### Na2O (antifluorite): shear strain between [001] and [110] required for a given mean nearest-neighbour distance

Calculations with optB88-vdW in CP2K were used to find at which shear strain between [001] and [110] the mean nearest-neighbour distance of Na2O (antifluorite) came to 2.3708 Å, within 0.0030 Å. At no setting other than 0, +1.5, +3 and +4.5 % was a run possible.

At 0 %, the starting point, the result was 2.3910 Å. The value from the first run was too high, and that run had already used a setting at the limit of the range. This left settings on one side only. The run with +3 % gave 2.3596 Å. A straight line through the last two runs reached the target at about +1.9 %. The nearest available setting, +1.5 %, gave 2.3769 Å. No setting met the tolerance. The target of 2.3708 Å fell between the results for the neighbouring settings +1.5 % and +3 %, yet both missed it. +1.5 % came closest, at 2.3769 Å. Linear interpolation between the two placed the target at about +2.0 %.